At which strain along [010] under uniaxial stress does the volume per atom of AlGaInP3 (Cm) come to 22.118 Å³, within 0.010 Å³? I used PET-MAD-S 1.6 calculations in UPET to find out. Only the settings -1, -0.5, 0, +0.5 and +1 % are open to calculation here.

At -0.5 %, the first run gives 21.958 Å³. The current value is too low. From physics, stretching a crystal usually gives it more volume. The next setting is therefore +0.5 %, and there the value is 22.067 Å³.

A straight line through the last two runs reaches the target at about +0.97 %. The nearest setting available is +1 %, which gives 22.121 Å³. With this result the search is finished, after three runs in total.

The following table repeats each run described above, in the sequence in which it was made.

```
strain (%)	volume per atom (Å³)
-0.5	21.958
0.5	22.067
1	22.121
```